**Finding the pressure that gives ZnAg2SnS4 (I-42m) the wanted band gap**

The aim is to find the pressure at which ZnAg2SnS4 (I-42m) has a band gap of 0.18 eV, to within 0.01 eV. Each run uses PBEsol in VASP. Calculations are available only at 1.5, 3, 4.5 and 6 GPa.

At 4.5 GPa, the starting point, the result is 0.24 eV.
The value is above the target, but the direction of change is not yet known. At 3 GPa, a second run gives 0.21 eV.
A straight line through the last two runs reaches the target at about 1.5 GPa. The nearest available setting is 1.5 GPa, which gives 0.18 eV.
The search ends here, after three runs. The result is within the tolerance.